Biaxial strain in the (0001) plane needed for a given volume per atom in BiFeO3 (R3c)

Target: a volume per atom of 12.85 Å³ ± 0.01 Å³ for BiFeO3 (R3c). Setting varied: biaxial strain in the (0001) plane. Method: PBE, run in VASP. Only the settings -0.5, 0, +0.5 and +1 % are available for runs.

A first run at 0 % yields 12.77 Å³. The result so far is too low. As stretching a crystal usually gives it more volume, the search moves to +1 %, which yields 12.94 Å³. Drawing a straight line through the last two results puts the target near +0.47 %. The run at +0.5 %, the nearest setting, gives 12.85 Å³. That is within the tolerance. The search stops here, after three runs.